Calculations with SevenNet-0 in SevenNet are used to search 12 crystals of four elements for one whose maximum zone-centre phonon frequency without LO shift comes to 441.4 cm⁻¹, allowing a deviation of 20.0 cm⁻¹, with one candidate calculated at a time.

As a starting point, the table below collects the bulk modulus of each candidate, as obtained in earlier calculations.

| candidate | bulk modulus (GPa) |
|---|---|
| Ta2NbCN2 (P3m1) | 283 |
| Cs2LiLaI6 (Fm-3m) | 13 |
| ZrHfCO (P4/mmm) | 268 |
| Hf2TiWC4 (C2/m) | 257 |
| Al3BSbAs3 (Ima2) | 70 |
| LuScAl2Se6 (P2_1/c) | 56 |
| HfSiSn2O8 (Pmmm) | 210 |
| HfCd2SiN4 (Pc) | 131 |
| MnFeCo3Ni3 (R-3m) | 129 |
| Ti2SiGeO8 (I-4m2) | 228 |
| HfCo2Si4Ge (Pm) | 123 |
| ZrHf2NbO8 (P-42m) | 168 |

For crystals of four elements, earlier results indicate that a higher bulk modulus mostly comes with a higher maximum zone-centre phonon frequency without LO shift. This relation is used to direct the search.

Starting with Hf2TiWC4, the calculation gives a maximum zone-centre phonon frequency without LO shift of 685.9 cm⁻¹. With the value too high, the next choice is ZrHf2NbO8, which has a lower bulk modulus of 168 GPa and gives 633.0 cm⁻¹. The result lies above the target, so the next candidate should have a lower bulk modulus. This is HfCo2Si4Ge, whose bulk modulus is 123 GPa, and it yields 435.2 cm⁻¹. This crystal is therefore the one that was sought, and the search ends here.